A wanted density for ZnCdSn2O6 (R3): finding the right biaxial strain in the (0001) plane

The task is to find the biaxial strain in the (0001) plane at which ZnCdSn2O6 (R3) has a density of 6.893 g/cm³, within 0.005 g/cm³. For this, calculations are made with PBEsol in VASP. Runs are restricted to a fixed set of settings, namely -0.5, 0, +0.5 and +1 %.

First, the calculation is run at 0 %, giving 6.956 g/cm³. So far the result is too high. It is known that stretching a crystal usually lowers its density. Accordingly, +1 % is tried next, and 6.890 g/cm³ is obtained. The difference from the target, 6.893 g/cm³, is now within the tolerance, so the search can be ended.